We want the band gap of Si3GeO8 (C2) at 5.49 eV, within 0.01 eV. Calculations with r2SCAN in VASP tell us which biaxial strain in the (001) plane achieves this. The answer has to come from a fixed set of settings, because runs are possible only at -1, 0, +1 and +2 %.

The first run, at 0 %, gives 5.55 eV.
Too high. With only one run we lack a direction, so we calculate at -1 % and find 5.57 eV.
The change goes the wrong way. On the other side, at +1 %, we find 5.52 eV.
A straight line through the last two runs reaches the target at about +2.2 %. The nearest available setting is +2 %, which gives 5.49 eV.
That value lies close enough to the target, 5.49 eV, and we stop after four runs.